This search looked for a crystal among 12 crystals that contain copper whose volume per atom was 13.11 Å³ to within 0.50 Å³. Each candidate was calculated separately with vdW-DF3-opt2 in Quantum ESPRESSO 7.5.

Each candidate is listed below with its mean atomic mass, which was known before the search.

| candidate | structure | mean atomic mass (u) |
|---|---|---|
| Cu2ZnSnS4 | I-42m | 55 |
| Cu2O | P4_32_12 | 48 |
| In2CuAsTe2 | I-4m2 | 104 |
| Cu2HgSnS4 | I-4 | 72 |
| Cu2O | Cmcm | 48 |
| Co2CuPtO4 | P2/c | 55 |
| AlCd2Cu5 | I4/mmm | 71 |
| AlCu5Hg2 | I4/mmm | 93 |
| CuAuSn | I4/mmm | 126 |
| MgCu2SnS4 | I-42m | 50 |
| CuPd | CsCl type | 85 |
| CuO | rock salt | 40 |

In earlier results for crystals that contain copper, a larger volume per atom was mostly found where the mean atomic mass was higher. This trend guided the search.

For the first candidate, AlCu5Hg2, the calculated volume per atom was 14.21 Å³. Since the last result exceeded the target, CuPd was tried next, as its mean atomic mass of 85 u was lower. It gave 13.27 Å³. This crystal met the tolerance, and the search ended with it. In total, two runs were made.